# ZrSnSe2S2 (P-4): pressure for a specified volume per atom

Task: find the pressure at which the volume per atom of ZrSnSe2S2 (P-4) reaches 25.770 Å³, within 0.300 Å³. Calculations with r2SCAN in VASP answer this. The answer must come from runs at 0, 1.5, 3, 4.5 and 6 GPa, since these are the only settings that can be computed.

Run 1 is at 0 GPa: 31.353 Å³. The value is too high. Since pressure lowers the volume per atom, the next run uses 1.5 GPa, which gives 28.475 Å³. The last two runs, joined by a straight line, meet the target at roughly 2.9 GPa. The next run is at 3 GPa: 26.935 Å³. A straight-line estimate gives about 4.1 GPa. The nearest setting, 4.5 GPa, yields 25.848 Å³. With this result inside the tolerance, the search ends. It took four runs.